### Search of crystals that contain indium for a crystal of given effective hole mass

The aim is to find, among 11 crystals that contain indium, a crystal with an effective hole mass of 0.14 mₑ, to within 0.01 mₑ. Each candidate is calculated in turn with PBE in CP2K 2026.2. Earlier calculations supply the following band gaps for the candidates.

| candidate | band gap (eV) |
|---|---|
| InBN2 (P3m1) | 0.77 |
| ScInCu2O4 (P-31m) | 1.01 |
| Al4InSb5 (R3m) | 0.64 |
| AlIn3As2P2 (Pmm2) | 0.35 |
| Cs2InBiBrCl5 (I4mm) | 1.35 |
| ScGaInN3 (Imm2) | 0.96 |
| Al2InAsP2 (Cm) | 1.59 |
| GaInHgTe4 (I-4) | 0.70 |
| Ga4InP5 (Imm2) | 1.14 |
| AlIn2AsP2 (P3m1) | 0.42 |
| Ga2InBN4 (Pm) | 1.22 |

Earlier results for crystals that contain indium show that those with a larger band gap mostly have a larger effective hole mass. I use this to guide the choice.

First, Ga4InP5: 0.19 mₑ. That is too high, so I turn to a crystal with a smaller band gap: ScInCu2O4, at 1.01 eV. It gives 3.16 mₑ. For ScInCu2O4, the value went the wrong way, which shows that the band gap is only part of the picture. Since the result is above target, AlIn3As2P2 is chosen for its smaller band gap of 0.35 eV. It gives 0.08 mₑ. The linear estimate from the last two runs is a band gap near 0.36 eV. The closest remaining candidate is AlIn2AsP2, at 0.42 eV. It gives 0.12 mₑ. That is too low, so I turn to a crystal with a larger band gap: Al4InSb5, at 0.64 eV. It gives 0.14 mₑ. It matches the target of 0.14 mₑ, and I stop after five runs.